Matching a set lattice parameter b for GaInSbAs (C2/m) by varying the pressure

At which pressure does the lattice parameter b of GaInSbAs (C2/m) come to 5.49 Å, within 0.01 Å? Calculations with PET-OMAD-S, run in UPET 0.3.1, are used to find out. Results can only be obtained for 0, 2, 4 and 6 GPa.

At 0 GPa, the first calculation gives 5.65 Å.

At this stage the result is too high. It is known that pressure usually shortens the lattice parameters, so the search moved to 2 GPa, which gave 5.59 Å.

A straight line through the last two runs reaches the target at about 5.3 GPa. The nearest available setting is 6 GPa, which gives 5.49 Å.

That is close enough to the target of 5.49 Å, and the search stops after three runs.